This memo tracks a search over 12 crystals that contain oxygen. Target mean nearest-neighbour distance: 1.9297 Å, within 0.0300 Å. Runs use PBE in VASP, one crystal at a time.

The mean atomic mass of each candidate is already known:

```
candidate   structure  mean atomic mass (u)
Zr2TiPb3O9         Cm                  66.4
HfSnO4          F-43m                  60.2
LiNb2BiO6      P4/mmm                  49.8
Sr2ZnMoO6       Fm-3m                  43.3
SnSO           P4/nmm                  55.6
Ca2CuBiO4      P4/mmm                  52.1
Li4H3ClO3      P2_1/m                  10.4
AlP3O9             Cc                  20.3
V3WO8            Pmmm                  38.7
SiCO4           F-43m                  17.3
Cr3PO7            R3m                  27.2
VAuO2            R-3m                  70.0
```

Guide for the choice: among crystals that contain oxygen, a higher mean atomic mass has mostly come with a larger mean nearest-neighbour distance in earlier results.

Zr2TiPb3O9 is calculated first and gives 2.0813 Å. Too high, so we look for a lower mean atomic mass. SnSO has 55.6 u. It gives 2.4120 Å. For SnSO the result moved away from the target. The mean atomic mass is a rough guide only. We continue. To bring the result down, a candidate with a lower mean atomic mass is needed. The next calculation is for Cr3PO7, with a mean atomic mass of 27.2 u, and gives 1.7331 Å. Linear estimate from the last two results: mean atomic mass near 35.4 u. Closest remaining candidate: V3WO8, at 38.7 u. Result: 1.9452 Å. This is the crystal in question, and the search is done.